# Search for a target effective hole mass among crystals that contain tin

To identify which of 13 crystals that contain tin has an effective hole mass of 0.948 mₑ within 0.030 mₑ, we compute the effective hole mass of individual candidates sequentially with HSE06 in the unnamed code. Structural relaxation preceded the present calculations and was carried out with r2SCAN.

Previously calculated values of the band gap are available for all candidates and are reported in the table that follows.

| candidate | structure | band gap (eV) |
|---|---|---|
| IrSnSe | P2_1/c | 0.9 |
| BeSn2Pb3Te6 | C2/m | 0.5 |
| MgAg2SnS4 | I-42m | 1.6 |
| Hf3SnS8 | P2 | 0.9 |
| GaAuSnS4 | I-4 | 1.9 |
| NaGaSnS4 | I-4 | 3.5 |
| Sc2SnTe | I-42d | 0.8 |
| MgSnPb2Te4 | P2/m | 0.4 |
| MgAg2SnSe4 | I-42m | 1.0 |
| LiGaSnS4 | I-4 | 3.4 |
| Lu2SnTe | I-42d | 0.8 |
| BeAg2SnSe4 | I-4 | 1.4 |
| MgSn2Pb3Te6 | C2/m | 0.9 |

Earlier results for crystals that contain tin show that those with a larger band gap mostly also have a larger effective hole mass. This tendency guides the choice of candidates.

Calculation of the effective hole mass of Hf3SnS8, the first candidate, gives 0.398 mₑ. The value lies below the target. The next candidate, LiGaSnS4, has a larger band gap of 3.4 eV and gives 0.756 mₑ. This result is too low, so a crystal with a larger band gap is chosen next: NaGaSnS4, with a band gap of 3.5 eV. It gives 0.938 mₑ. Accordingly, this is the crystal in question, and the search ends here.